We want the biaxial strain in the (0001) plane at which HgZnTe2 (R3m) has a mean nearest-neighbour distance of 2.682 Å, give or take 0.002 Å. I used r2SCAN+SOC in the unnamed code to find it. I can only run it at -2, -1, 0, +1 and +2 %.

I started at 0 %. That gives 2.698 Å.

Right now the value is too high. Since stretching a crystal usually moves its atoms apart, I moved to -1 %. The value there is 2.690 Å.

A straight line through the last two runs reaches the target at about -2.0 %. The nearest available setting is -2 %, which gives 2.683 Å.

This is close enough to 2.682 Å. The search ends after three runs.